# Identifying crystals that contain lead with a target Debye temperature

This study searches 13 crystals that contain lead for a Debye temperature of 281 K within 9 K. Each candidate is evaluated in turn with SevenNet-0 as implemented in SevenNet. The candidates are listed below together with their mean nearest-neighbour distance, as obtained in earlier calculations.

| candidate | structure | mean nearest-neighbour distance (Å) |
|---|---|---|
| BaPbS2 | R-3m | 3.10 |
| PbSe | rock salt | 3.11 |
| NbAlPb2O6 | P4/mmm | 2.11 |
| Fe3Co3Pb2C2 | Pmmm | 2.12 |
| Zr3Cu4Pb2 | P-62m | 2.61 |
| ZrHfPb2O6 | R3m | 2.13 |
| SnPb3Te3Se | P4/mmm | 3.17 |
| PbSO4 | Pmn2_1 | 1.66 |
| Ca6SnPbO2 | Fm-3m | 2.63 |
| Si7Ge4Pb | Cm | 2.42 |
| Cs2CdPbBr3Cl3 | Pmmm | 2.99 |
| Sr2SnPbO6 | P4mm | 2.21 |
| Zn5PbSe6 | P3m1 | 2.52 |

In the case of crystals that contain lead, earlier work shows that a larger mean nearest-neighbour distance is largely associated with a lower Debye temperature, and the search is steered accordingly.

PbSe is calculated first and gives 164 K.

Since the result lies below the target, the next candidate should have a smaller mean nearest-neighbour distance. The choice is Zn5PbSe6 (2.52 Å), giving 182 K.

As this falls short of the target, a crystal with a smaller mean nearest-neighbour distance is chosen next: Fe3Co3Pb2C2, with 2.12 Å, which gives 306 K.

A linear estimate from the last two results suggests that the target corresponds to a mean nearest-neighbour distance near 2.20 Å. The nearest remaining candidate is Sr2SnPbO6, with 2.21 Å, which yields 382 K.

For Sr2SnPbO6, the value departed from the target rather than approaching it, which shows that the mean nearest-neighbour distance is not the sole factor. Further candidates are considered. With the value too high, a larger mean nearest-neighbour distance is sought, and Si7Ge4Pb (2.42 Å) is selected. It returns 281 K.

Agreement with 281 K is achieved within the tolerance, identifying this crystal as the one sought.